Selection from crystals of three elements by maximum atomic spin moment

The task is to find, among 9 crystals of three elements, a crystal with a maximum atomic spin moment of 6.76 μB, within 0.20 μB. Candidates are calculated one at a time with PBE+U in VASP.

The volume per atom of each candidate is known from earlier calculations and is listed below.

| candidate | volume per atom (Å³) |
|---|---|
| MnPbF4 (I4_1/a) | 16.0 |
| Gd4Pt7Si2 (Pbam) | 18.9 |
| V4O3F9 (C2) | 13.8 |
| CrSnO3 (P2_1/m) | 11.6 |
| FeNiF5 (C2/c) | 12.9 |
| Al4CoO7 (C2/c) | 11.7 |
| Eu7TaSi4 (Pmn2_1) | 28.8 |
| Sr2Mn6O13 (C2/m) | 12.2 |
| Mn3Tl2O7 (P-1) | 15.1 |

As a guide, earlier data on crystals of three elements show that the maximum atomic spin moment is mostly larger for those whose volume per atom is larger.

1. Candidate 1 is MnPbF4, and the result is 4.67 μB.
2. With the result too low, the search turns to a larger volume per atom. Gd4Pt7Si2, with 18.9 Å³, gives 6.90 μB.

The result agrees with the target of 6.76 μB within the tolerance. The search ends with this crystal.